**Picking a crystal by its maximum zone-centre phonon frequency without LO shift from crystals of space group P-4m2**

Task: among 11 crystals of space group P-4m2, find one with a maximum zone-centre phonon frequency without LO shift of 125.52 cm⁻¹ ± 20.00 cm⁻¹. Each candidate is calculated separately with PBEsol in GPAW. Table: volume per atom of each candidate, from earlier calculations.

```
candidate  volume per atom (Å³)
AlBSb2                     23.1
KIn3P2Te2                  32.8
AlGa3Sb4                   28.7
HgSnSe2                    32.9
Ga3AlAs4                   23.0
AlBAs2                     18.0
AlBP2                      15.7
NaLiHgTe2                  30.1
Mg2SeS                     24.3
AlSbAs2                    27.4
WSiC2                      11.7
```

In earlier results for crystals of space group P-4m2, volumes per atom and maximum zone-centre phonon frequencies without LO shift mostly move in opposite directions: a larger volume per atom, a lower maximum zone-centre phonon frequency without LO shift. The selection follows this trend.

1. The calculation for Mg2SeS, the first candidate, yields 325.50 cm⁻¹.
2. The value exceeds the target, so the next candidate has a larger volume per atom. KIn3P2Te2, at 32.8 Å³, gives 304.77 cm⁻¹.
3. Since that is too high, HgSnSe2, with a larger volume per atom of 32.9 Å³, is next. Result: 138.90 cm⁻¹.

This crystal is the one sought, and the search ends here.